This search concerns SiO2 (P3_221): which biaxial strain in the (0001) plane gives a density of 2.609 g/cm³, within 0.004 g/cm³? Each run is a PET-MAD-S 1.6 calculation in UPET. Only the settings -1, -0.5, 0, +0.5 and +1 % are available, so the search is limited to these values.

We start at 0 % and get 2.630 g/cm³. Because stretching a crystal usually lowers its density and the current value is too high, the next setting to try is +1 %. This yields 2.586 g/cm³.

A straight line through the last two runs reaches the target at about +0.48 %. The nearest available setting is +0.5 %, which gives 2.607 g/cm³. That is within the tolerance, and the search ends after three runs.